The aim is to find, among 8 crystals of four elements, one with a minimum direct gap of 2.355 eV (tolerance 0.100 eV). Each candidate is calculated in turn with PBE0+D3(BJ) in the unnamed code. Prior to these runs, each structure was relaxed with r2SCAN. The mean atomic mass is already known for all candidates:

```
candidate           mean atomic mass (u)
YScGa6N8 (C2/m)                       42
AlGa2InP4 (R3m)                       51
La2YAl3O9 (P4/mmm)                    39
AlGa2InSb4 (R3m)                      96
La2YSc3O9 (P4/mmm)                    43
YAlGa6N8 (C2/m)                       40
AlGa2InAs4 (R3m)                      73
YGa6InN8 (C2/m)                       46
```

The choice is guided by earlier results for crystals of four elements: where the mean atomic mass is higher, the minimum direct gap is mostly smaller.

Starting with YScGa6N8, the minimum direct gap comes out as 1.941 eV. Since the value is too low, we pick La2YAl3O9 with its lower mean atomic mass (39 u) and obtain 5.760 eV. Since the value is too high, we pick YAlGa6N8 with its higher mean atomic mass (40 u) and obtain 2.299 eV. The target, 2.355 eV, is met within tolerance, so the search ends with this crystal after three runs.